**Finding the strain along [110] under uniaxial stress that sets the static permittivity of Ca2SiO4 (I4/mmm)**

We look for the strain along [110] under uniaxial stress at which Ca2SiO4 (I4/mmm) has a static permittivity of 16.3. A deviation of up to 0.1 is accepted. Each run is a PBEsol calculation with the unnamed plane-wave code. Runs can be done at 0, +0.8, +1.6 and +2.4 % and nowhere else. Any answer has to come from one of these settings.

We start at 0 %. The result is 16.1.
The opening run used one end of the settings. Its value is below what we want. Only the settings on one side can help now. With +0.8 %, the result is 16.6.
The search ends without a match. The target, 16.3, falls between the results for the neighbouring settings 0 % and +0.8 %. Both miss it by more than the tolerance. 0 % comes closest, at 16.1. Interpolating linearly gives about +0.32 %.